Calculations with PBE+D3(BJ) in GPAW 26.7.0 are used to find the pressure at which the mean nearest-neighbour distance of HfSeS (P3m1) equals 2.5803 Å to within 0.0006 Å. Only the settings 0, 0.5, 1 and 2 GPa were available for the runs.

First, 0 GPa is tried, giving 2.5834 Å. It is known that pressure usually brings the atoms closer together. With the present value too high, the next run therefore uses 0.5 GPa, which yields 2.5801 Å.

Since this result is close enough to the target of 2.5803 Å, the search ends. Interpolating between the runs gives about 0.470 GPa as the setting for exactly 2.5803 Å.